The aim is to find the strain along [010] under uniaxial stress at which Cr3Se4 (C2/m) has a uniaxial stress of 1.070 GPa, to within 0.200 GPa. Calculations were carried out with MS2 in VASP 6.6.1. The setting may take the values -2, -1, +1 and +2 % and no others.

The first run, at +2 %, gives 2.085 GPa. The result up to this point is too high. Given that more stretching needs more tensile stress, the setting −1 % is taken next, and it gives −1.069 GPa. A straight line through the last two runs reaches the target at about +1.0 %. The nearest available setting, +1 %, gives 1.056 GPa. The result is within the tolerance, so no further runs are needed. The search required three runs in total.

The runs described above are listed below in the order in which they were carried out.

\begin{tabular}{lr}
\hline
strain (\%) & uniaxial stress (GPa) \\
\hline
2 & 2.085 \\
-1 & -1.069 \\
1 & 1.056 \\
\hline
\end{tabular}